The aim is to find the share of Nb replaced by Hf that brings the volume per atom of NbMoN2 (P-6m2) to 10.619 Å³, with a tolerance of 0.020 Å³. Runs were done with PET-OMat-S in UPET. Runs can only be performed at the following settings: 0, 33.3, 66.7 and 100 %.

The first run, at 100 %, gives 10.926 Å³.

The first run was made at an extreme of the available settings, and its result was too high. Only settings on one side therefore remain, so 33.3 % was tried next. This gave 10.733 Å³.

The last step went the right way but not far enough, so 0 % is tried next. It gives 10.625 Å³.

That lies within the tolerance, and no further runs were needed.

Each of the runs discussed above is collected in the table that follows, ordered as they were run.

| share replaced (%) | volume per atom (Å³) |
|---|---|
| 100 | 10.926 |
| 33.3 | 10.733 |
| 0 | 10.625 |